This search covers 10 films with (11-20) faces. The target is a surface energy of 0.48 J/m², within 0.03 J/m², and each candidate gets its own PET-OMAD-S+D3(BJ) run in UPET 0.3.1.

Here is the mean nearest-neighbour distance of each candidate, taken from earlier calculations.

```
candidate        crystal structure    film  mean nearest-neighbour distance (Å)
Al2AsP(11-20)                  R3m   9.9 Å                                2.355
Al2PN(11-20)                  P3m1   5.2 Å                                1.964
Al3AsPN(11-20)                P3m1   3.7 Å                                2.089
AlP(11-20)                wurtzite   7.7 Å                                2.321
YAgSe2(11-20)                 P3m1   6.2 Å                                2.593
CdPbTeSe(11-20)               P3m1  11.6 Å                                2.711
Cd2PI(11-20)                  P3m1   6.5 Å                                2.548
TiSiC2(11-20)                 P3m1   8.0 Å                                1.886
AlGaInP3(11-20)               P3m1   4.0 Å                                2.329
Al5AsP4(11-20)                 R3m   7.8 Å                                2.335
```

Earlier results show a trend for films with (11-20) faces. A larger mean nearest-neighbour distance usually comes with a lower surface energy. We choose candidates with this in mind.

For CdPbTeSe(11-20), the first candidate, the surface energy is 0.35 J/m². The value is below the target. We move to a smaller mean nearest-neighbour distance and try Cd2PI(11-20) (2.548 Å), which gives 0.49 J/m². That matches 0.48 J/m². The search ends after two runs.